The task is to find the biaxial strain in the (001) plane at which MnCuSb (I-4m2) has a volume per atom of 18.845 Å³, within 0.030 Å³. The calculations use PBE in VASP 6.6.1. Results can be obtained at -2, -1, 0, +1 and +2 % only.

The first run is at +2 % and gives 19.177 Å³.

So far the value is too high. It is known that stretching a crystal usually gives it more volume. This points to +1 % as the next setting. The result is 19.003 Å³.

Joined by a straight line, the last two runs reach the target at about +0.1 %. So the next run is at 0 %, the nearest setting available. It gives 18.842 Å³.

This is within the tolerance of the target. The search ends with three runs in total.